Determination of the biaxial strain in the (100) plane giving a set mean nearest-neighbour distance for Ba2TiSnO6 (P4/mmm)

The biaxial strain in the (100) plane is sought at which the mean nearest-neighbour distance of Ba2TiSnO6 (P4/mmm) comes to 2.1348 Å, within 0.0020 Å. The mean nearest-neighbour distance is calculated with PBEsol in VASP. The admissible settings are -2.4, -1.6, -0.8 and 0 %, and no others.

Starting at -0.8 %: 2.1564 Å. Result so far: too high. Known relation: stretching a crystal usually moves its atoms apart. Next setting accordingly: -2.4 %. Value: 2.1340 Å. This is within the tolerance, and the search ends. Interpolation between the runs places exactly 2.1348 Å at about -2.343 %.